### Using the strain along [100] under uniaxial stress to reach a target transverse strain for W5Si7Ge3 (Fmm2)

The task: find the strain along [100] under uniaxial stress at which W5Si7Ge3 (Fmm2) has a transverse strain of 0.112 %, give or take 0.020 %. Calculations with PET-MAD-S 1.6, run in UPET, will answer it. Keep in mind that runs can only be done at the following settings: -2, -1, +1 and +2 %.

As a first run, we take +1 %. This gives -0.110 %.

So far the value is too low. Since a crystal that is stretched in one direction usually shrinks across it, the next setting should lie on the side this points to, so we try -1 %. It gives 0.122 %.

That is within the tolerance of the target, so the search is finished.

If we interpolate between the runs, the setting for exactly 0.112 % comes out at about -0.91 %.